Candidates: 10 silver-doped crystals. Wanted: a maximum gap near the Fermi level of 3.1 eV, tolerance 0.1 eV. The maximum gap near the Fermi level is computed candidate by candidate with PBE in the unnamed code.

Earlier calculations give the change in volume per atom for every candidate. These values are listed here.

```
candidate    crystal structure                      defect  change in volume (%)
CdS                   wurtzite  Ag-doped, cell of 36 atoms                  −0.5
Si3SnO8                   Immm  Ag-doped, cell of 48 atoms                   3.1
Zn2SiSnO6                   R3  Ag-doped, cell of 40 atoms                   2.7
Cs2MnTe2                  C2/c  Ag-doped, cell of 30 atoms                   0.6
AlInHgSe2S2                 C2  Ag-doped, cell of 35 atoms                  −0.5
ZnHg2Te3                    C2  Ag-doped, cell of 24 atoms                  −3.4
MgGeO3                     R-3  Ag-doped, cell of 40 atoms                   2.2
MgZn5O6                     Cm  Ag-doped, cell of 36 atoms                   1.6
Si2GeO6                     C2  Ag-doped, cell of 36 atoms                   3.2
TiO2                  P4_2/mnm  Ag-doped, cell of 48 atoms                   1.2
```

Earlier results for silver-doped crystals show a trend. Those with a larger change in volume per atom mostly have a larger maximum gap near the Fermi level. This guides the choice of the next candidate.

Candidate 1 is Ag-doped Zn2SiSnO6. The calculated maximum gap near the Fermi level is 1.3 eV.

The result is below the target. Ag-doped Si2GeO6 has a larger change in volume per atom (3.2 %) and is tried next. It gives 3.1 eV.

This crystal fits. The search is complete after two runs.